### Finding the shear strain between [001] and [100] that gives VWC2 (Pmm2) a chosen mean nearest-neighbour distance

This search looks for the shear strain between [001] and [100] that gives VWC2 (Pmm2) a mean nearest-neighbour distance of 2.151 Å, to within 0.002 Å. Each run is an r2SCAN calculation in VASP 6.6.1. Calculations are available only at 0, +1.2, +2.4 and +3.6 %.

At +2.4 %, the first result is 2.127 Å. The value is below the target. The direction is not yet known, so a second run follows at 0 %. The result is 2.151 Å. This is within the tolerance, and the search ended.